### Which biaxial strain in the (010) plane gives ZrMoO5 (Pm) the mean nearest-neighbour distance I want

This page records a search for the biaxial strain in the (010) plane that brings the mean nearest-neighbour distance of ZrMoO5 (Pm) to 1.8815 Å (tolerance 0.0004 Å), using PBEsol in VASP. I have -2, -1, 0, +1 and +2 % to choose from when setting up runs, and nothing in between.

At +2 % the result is 1.8840 Å.

The result so far is too high. Since stretching a crystal usually moves its atoms apart, I moved to 0 %, which gives 1.8802 Å.

A straight line through the last two runs reaches the target at about +0.7 %. The nearest setting available is +1 %, which gives 1.8823 Å.

No available setting hits the target. The results for 0 % and +1 % bracket 1.8815 Å, yet both miss the tolerance. I note +1 % as the closest, at 1.8823 Å, and a linear interpolation puts the target at roughly +0.6 %.

Here are all the runs described above, in the order I made them.

| strain (%) | mean nearest-neighbour distance (Å) |
|---|---|
| 2 | 1.8840 |
| 0 | 1.8802 |
| 1 | 1.8823 |